This search covers 11 crystals that contain niobium and targets a minimum direct gap of 1.4 eV within 0.1 eV. The minimum direct gap is calculated for each candidate in turn, with revPBE in SIESTA. The crystal structures were relaxed beforehand with PBEsol. Each candidate's mean atomic mass is already available, as shown below.

| candidate | structure | mean atomic mass (u) |
|---|---|---|
| TaNbH2O6 | R3 | 37.2 |
| TaNbBi2O8 | Pm | 68.3 |
| NbCuS3 | R3c | 50.5 |
| Na2TaNbO6 | R3 | 41.6 |
| Li2TaNbO6 | R-3 | 38.4 |
| NaNbS3 | R3c | 42.4 |
| NbAgS3 | R3c | 59.4 |
| Li2TaNbO6 | R3 | 38.4 |
| LiNbS3 | R3c | 39.2 |
| NbSbO4 | Cmmm | 46.4 |
| K2TaNbO6 | R3m | 44.8 |

We are guided by a trend from earlier results for crystals that contain niobium: a higher mean atomic mass mostly comes with a smaller minimum direct gap. Our first calculation, for NaNbS3, yields 0.8 eV. Since the value falls short, we try TaNbH2O6, whose mean atomic mass is lower at 37.2 u. It gives 2.8 eV. The last two results point, on a straight line, to a mean atomic mass of about 40.8 u. The nearest remaining crystal is Na2TaNbO6, with 41.6 u, giving 2.6 eV. No crystal matching the target of 1.4 eV was found. Following the search rule, the results point to a mean atomic mass between 41.6 u and 42.4 u, yet no untried candidate lies in that interval. The closest result was for NaNbS3, at 0.8 eV.